For Ba2CaHf3O9 (Amm2), the share of Hf replaced by Zr is sought at which the formation energy comes to −3.231 eV/atom, within 0.008 eV/atom. Each run is a calculation with SevenNet-l3i5 in SevenNet 0.13.0. The set of settings at which calculations were possible is limited to 0, 33.3, 66.7 and 100 %.

The search begins at 0 %, where the value obtained is −3.340 eV/atom. A value that is too low at an extreme setting leaves only one direction open. Accordingly, 33.3 % was examined next, and it gave −3.286 eV/atom. Drawing a straight line through the two most recent results suggests about 67 %. The run is therefore made at 66.7 %, the nearest available setting, and yields −3.235 eV/atom. This meets the target: at 66.7 %, the value is −3.235 eV/atom.